The task is to find which of 11 films with (110) faces has an ionisation energy of 5.63 eV, within 0.08 eV. The ionisation energy is computed with PBE in GPAW, one candidate at a time.

Earlier calculations give the following values of band gap for the candidates:

| candidate | crystal structure | film | band gap (eV) |
|---|---|---|---|
| AlP(110) | zinc blende | 11.7 Å | 1.280 |
| Si2Sn(110) | Imma | 5.8 Å, H-capped | 2.148 |
| Si2GeC(110) | Pmc2_1 | 12.0 Å | 0.858 |
| GeSn(110) | zinc blende | 6.6 Å, H-capped | 0.858 |
| ZnGeP2(110) | I-42d | 9.7 Å | 0.757 |
| YPbPSe(110) | P4/mmm | 5.9 Å | 0.470 |
| MgHfN2(110) | I-42d | 5.1 Å | 1.171 |
| CdGeAs2(110) | I-42d | 4.3 Å | 0.932 |
| SnS2(110) | Fd-3m | 5.3 Å | 1.105 |
| InAgSe2(110) | I-42d | 6.6 Å | 1.315 |
| LiPS3(110) | C2/m | 16.9 Å | 1.970 |

We rely on a trend seen earlier for films with (110) faces: where the band gap is larger, the ionisation energy is mostly higher as well. This helps decide which candidate comes next.

First up is YPbPSe(110), with a calculated ionisation energy of 3.49 eV.

That is below the target, so the next candidate should have a larger band gap: LiPS3(110), whose band gap is 1.970 eV. It gives 6.43 eV.

That is above the target, so the next candidate should have a smaller band gap: InAgSe2(110), whose band gap is 1.315 eV. It gives 5.65 eV.

This is close enough to the target, and the search among the candidates ends here after three runs.